So for FeC5O5 (C2/c), we're looking for the biaxial strain in the (001) plane where the in-plane stress comes out at -0.31 GPa, within 0.03 GPa. The runs are HSE06+D3, done in VASP 6.6.1. We can't pick any setting we like. We can run at -2, -1, +1 and +2 %, and only there.

We start at +1 %. That gives 0.15 GPa. Our value is too high. Because more stretching needs more tensile stress, the next step is -2 %. It gives -0.33 GPa. Close enough to -0.31 GPa. We can stop. Between the runs, an interpolation puts exactly -0.31 GPa near -1.88 %.